Calculations with GLLB-SC in GPAW 26.7.0 serve to find the biaxial strain in the (010) plane that brings the band gap of Ge2Bi2Te5 (Cm) to 0.609 eV, to within 0.009 eV. Structural relaxation preceded these calculations and used PBE. Calculations are available only at 0, +1, +2 and +3 %, so the answer must be chosen from these settings.

At +3 %, the starting point, the result is 0.798 eV. The opening run, at the outermost setting, returned a value that is too high. The remaining candidates all lie on one side of it, so +2 % follows, with a result of 0.747 eV. A straight line through the last two runs reaches the target near -0.7 %. The nearest available setting, 0 %, gives 0.609 eV. The target of 0.609 eV is thereby reached within the tolerance, after three runs in total.

All runs discussed so far are collected in the following table in chronological order.

| strain (%) | band gap (eV) |
|---|---|
| 3 | 0.798 |
| 2 | 0.747 |
| 0 | 0.609 |